The Fermi velocity is to be 6.533 ×10⁵ m/s, within 0.200 ×10⁵ m/s, for one of 9 crystals of space group P3m1. Candidates are calculated singly with PW91, using FLEUR. The crystal structures had previously been relaxed with PBE. Known values of mean atomic mass for the candidates:

\begin{tabular}{lr}
\hline
candidate & mean atomic mass (u) \\
\hline
Co2CuAg & 72.32 \\
TaWC & 125.60 \\
InAgSO & 67.69 \\
GeSnPbC & 102.64 \\
PdPtBiSb & 158.06 \\
NbCrCN & 42.73 \\
ReMo & 141.08 \\
TiAl2Co & 40.19 \\
AlFeAsN & 42.94 \\
\hline
\end{tabular}

Among crystals of space group P3m1, a higher mean atomic mass has mostly gone with a higher Fermi velocity in earlier results, and we use this to choose.

1. Starting with AlFeAsN, the calculated Fermi velocity is 2.955 ×10⁵ m/s.
2. Too low, so TaWC is tried next, with its higher mean atomic mass of 125.60 u. Result: 6.560 ×10⁵ m/s.

That is close enough to the target, so this crystal is the answer.